Finding the right electron affinity among films that contain oxygen

We look for a crystal with an electron affinity of 4.839 eV, within 0.200 eV, among 13 films that contain oxygen, calculating one candidate after another with HSE06@PBE in GPAW. Each structure had first been relaxed with PBE, a separate method from that used for the calculations themselves.

For each candidate, the band gap has already been calculated. Those values are as follows.

| candidate | crystal structure | film | band gap (eV) |
|---|---|---|---|
| ZrO2(001) | P2_1/c | 8.0 Å | 5.841 |
| Ga2O3(110) | C2/m | 9.0 Å | 3.444 |
| Y2SO2(11-20) | P-3m1 | 7.6 Å | 3.725 |
| CdSO4(100) | Pmn2_1 | 13.1 Å | 4.632 |
| KCaCO3F(11-20) | P-6m2 | 5.2 Å | 5.525 |
| Al2O3(11-20) | R-3 | 4.8 Å | 5.129 |
| Hf2S3O(001) | P2_1 | 19.7 Å | 2.411 |
| RbAlO2(010) | Pna2_1 | 8.0 Å | 4.343 |
| GeO2(100) | Pbcn | 8.8 Å | 3.272 |
| NaNbO3(10-11) | – | 9 Å, O at the surface | 5.736 |
| ZnO(10-10) | wurtzite | 14.2 Å | 2.445 |
| Ag2O3(010) | Fdd2 | 13.0 Å | 1.195 |
| SnCO4(100) | I-4 | 4.8 Å | 3.703 |

Among films that contain oxygen, a larger band gap has usually gone together with a smaller electron affinity. That pattern steers the search.

The first candidate is NaNbO3(10-11), with an electron affinity of 1.882 eV.

The last result is too low. Going to a smaller band gap means Ga2O3(110), with 3.444 eV, and its result is 4.760 eV.

That settles it: this is the crystal that meets the target of 4.839 eV.